Which of 15 single layers has an effective hole mass of 3.41 mₑ, within 0.20 mₑ? To answer this, I calculated the effective hole mass of one candidate after another with rVV10 in the unnamed plane-wave code. The table below gives the band gap of every candidate, taken from earlier calculations.

| candidate | band gap (eV) |
|---|---|
| Ge3As2P | 1.404 |
| TiGeTe6 | 0.358 |
| MgPSe3 | 1.914 |
| GeSnF4 | 3.912 |
| SiBiTe3 | 1.322 |
| ZnPbO2 | 1.552 |
| GeSnSeS | 1.296 |
| MgGeSn2O4 | 2.421 |
| BiSbTeSe2 | 0.795 |
| V2MoO8 | 1.246 |
| In2SiS3 | 2.246 |
| ScSiSe3 | 1.234 |
| MgMn2O8 | 1.775 |
| GeSe | 1.226 |
| WMoO6 | 1.228 |

For single layers, earlier calculations show that the effective hole mass mostly rises with the band gap: a larger band gap usually comes with a larger effective hole mass. This guided my choice.

1. Starting with WMoO6, I obtain 1.22 mₑ.
2. Since the result falls short of the target, the next candidate has a larger band gap. I took In2SiS3 (2.246 eV) and obtained 1.70 mₑ.
3. To raise the result, I turned to MgGeSn2O4, which has a larger band gap of 2.421 eV. Its result is 4.03 mₑ.

Based on the results so far and the rule that guided the search, the crystal I was looking for should have a band gap between 2.246 eV and 2.421 eV. None of the candidates I had not yet tried falls in that range, so I ended the search after three runs. The closest result was that of MgGeSn2O4, with 4.03 mₑ.